**Searching single layers for a target ionisation energy**

Which of 12 single layers has an ionisation energy of 9.112 eV, within 0.100 eV? We calculated the ionisation energy for one candidate at a time with HSE06@PBE in GPAW. All structures were relaxed with rev-vdW-DF2 before these calculations.

Earlier calculations give the band gap of each candidate:

| candidate | band gap (eV) |
|---|---|
| Ag2ReCl6 | 2.5 |
| AsN | 2.8 |
| PbC2O4 | 4.6 |
| As3H5O10 | 5.3 |
| PbCl2 | 4.1 |
| GeSnTe2 | 1.1 |
| Ge2TeSe | 0.9 |
| Ge2Sb2Se5 | 0.9 |
| ZrSeS | 1.6 |
| WMoBr4O4 | 2.2 |
| Ge4Se3S | 1.7 |
| MoBr2O2 | 2.3 |

The choice is guided by earlier results for single layers: in these, a larger band gap usually comes with a higher ionisation energy. The first candidate is Ge4Se3S, with an ionisation energy of 4.758 eV. The value is too low, so the next candidate, As3H5O10, has a larger band gap (5.3 eV). It yields 9.166 eV. So this is the one, and the search is complete after two runs.